## The Drude plasma energy of Ag (fcc) as we varied the pressure

What we set out to find was the pressure that brought the Drude plasma energy of Ag (fcc) to 9.06 eV within 0.01 eV, using PBE calculations in Quantum ESPRESSO 7.5. Only the settings 0, 2.5, 5 and 7.5 GPa are admissible for the calculations.

We started at 0 GPa and got 8.96 eV.

That first run, at the outermost setting, gave a value that was too low. Nothing lay past it, so we went the other way to 5 GPa, and the result was 9.15 eV.

We drew a straight line through the last two points, which hit the target near 2.6 GPa. We ran at 2.5 GPa, the closest setting we had, and got 9.06 eV.

This was close enough to 9.06 eV, so no further runs were needed.